At which pressure does the minimum direct gap of SiSnC3 (R3m) reach 0.41 eV, to within 0.01 eV? Calculations with LDA in Quantum ESPRESSO are used to find out. Only the settings 0, 4, 8 and 12 GPa are available for calculation.

A first calculation at 8 GPa yields 0.46 eV. That is too high, and one run does not show which way to go, so a second run is made at 4 GPa. It gives 0.40 eV. Since this is close enough to 0.41 eV, the search ends at this point.